Task: find the pressure at which Ge2Se6C (C222) has a lattice parameter c of 6.9094 Å (tolerance 0.0040 Å). Method: PBE, in GPAW. Restriction: the setting is limited to 0, 1.5, 3 and 4.5 GPa.

The first run is at 0 GPa and gives 6.9537 Å.
The value so far is too high. Since pressure usually shortens the lattice parameters, the next setting is 3 GPa, on the side this indicates. It gives 6.8817 Å.
A straight line through the last two runs reaches the target at about 1.8 GPa. The nearest available setting is 1.5 GPa, which gives 6.9078 Å.
This is within the tolerance, and the search ends.